A crystal with a target elastic constant C11 among crystals of space group P-3m1

Among 13 crystals of space group P-3m1, a crystal with an elastic constant C11 of 240 GPa is sought, with a tolerance of 10 GPa. Each candidate is calculated in turn, using PET-OMat-S in UPET.

For each candidate, the formation energy is available from earlier calculations. The table that follows gives these values.

```
candidate	formation energy (eV/atom)
MnFeTe2	-0.0262
ZrWN2	-0.7961
ZrMoN2	-0.8738
Ni2HgSe3	-0.2620
Ti4V2CN	-0.5926
ZrCrN2	-0.8935
Al6Co3AgPt2	-0.5682
Ni3IrSi2	-0.4933
MnCrSe2	-0.3421
Co2NiRu3	0.2766
Au3Sn2Sb4	-0.0190
Y2InN3	-1.1083
Cs4AuRhC4	0.1064
```

Within crystals of space group P-3m1, earlier results show a trend. Those whose formation energy is higher mostly have an elastic constant C11 that is lower. This trend guides which candidate is taken next.

The first candidate is ZrWN2. Its elastic constant C11 comes out as 480 GPa. Since the result is too high, MnFeTe2 is chosen next for its higher formation energy of −0.0262 eV/atom. It yields 106 GPa. A straight line through the last two results puts the target at a formation energy of about −0.3020 eV/atom. Of the crystals left, Ni2HgSe3 comes nearest (−0.2620 eV/atom) and gives 90 GPa. With Ni2HgSe3, the search moved away from the target despite the rule of thumb. The formation energy is only part of the picture. Being below the target, this calls for a candidate with a lower formation energy. Ti4V2CN, at −0.5926 eV/atom, gives 255 GPa. Line through the last two results: formation energy ≈ −0.5625 eV/atom. Nearest candidate left is Al6Co3AgPt2 at −0.5682 eV/atom. It gives 246 GPa. The result meets the target of 240 GPa within the tolerance. This crystal is the one sought, and the search ends after five runs.